We seek a crystal with a work function of 3.5 eV, within 0.1 eV, among 10 films with (0001) faces that contain titanium. Each candidate is calculated in turn with PBEsol, using the unnamed code. Previous calculations have determined the mean nearest-neighbour distance of all candidates. The table gives these results.

\begin{tabular}{lrrr}
\hline
candidate & crystal structure & film & mean nearest-neighbour distance (Å) \\
\hline
Ti2O3(0001) & R-3c & 4.6 Å & 1.865 \\
Ti3Mn3Sn2(0001) & – & 8 Å, Ti at the surface & 2.527 \\
Ti4Al3(0001) & P6\_3/m & 9.0 Å & 2.710 \\
Ti20Al9Ga6(0001) & – & 11 Å, Ga at the surface & 2.707 \\
Ti20Al9In6(0001) & – & 11 Å, In at the surface & 2.721 \\
TiNiO3(0001) & R-3 & 4.5 Å & 1.812 \\
Ti3Ga(0001) & P6\_3/mmc & 6.9 Å & 2.736 \\
TiFeO3(0001) & R-3 & 9.2 Å & 1.891 \\
Ti20Al9Si6(0001) & – & 11 Å, Si at the surface & 2.640 \\
TiNbSi4(0001) & – & 9 Å, Ti at the surface & 2.559 \\
\hline
\end{tabular}

In films with (0001) faces that contain titanium, the work function has mostly increased with the mean nearest-neighbour distance in earlier results. The search relies on this tendency when choosing candidates.

For the first candidate, Ti20Al9In6(0001), the work function is 4.4 eV. Since the result is too high, a candidate with a smaller mean nearest-neighbour distance is chosen. Ti3Mn3Sn2(0001) has a mean nearest-neighbour distance of 2.527 Å and gives 4.4 eV. The value exceeds the target, so the search moves to a smaller mean nearest-neighbour distance. The next candidate, Ti2O3(0001), has 1.865 Å. It yields 3.3 eV. A linear estimate from the last two results places the target near a mean nearest-neighbour distance of 1.985 Å. The closest remaining candidate is TiFeO3(0001), at 1.891 Å. Its result is 4.3 eV. The search ends without a match. The results so far and the rule that guided the search put the mean nearest-neighbour distance of the wanted crystal between 1.865 Å and 1.891 Å. None of the untried candidates falls in that range. The closest result was that of Ti2O3(0001), at 3.3 eV.